At which biaxial strain in the (0001) plane does the density of AlGa4P5 (R3m) reach 3.75 g/cm³, within 0.01 g/cm³? We answer this with PET-OMat-S calculations in UPET. Runs are restricted to -2.25, -1.5, -0.75 and 0 %, and no other settings can be requested.

Starting at −2.25 %, the result is 3.80 g/cm³. The current result is too high, and stretching a crystal usually lowers its density. The search therefore moves to −1.5 % and obtains 3.75 g/cm³. This is within the tolerance, so the search ends.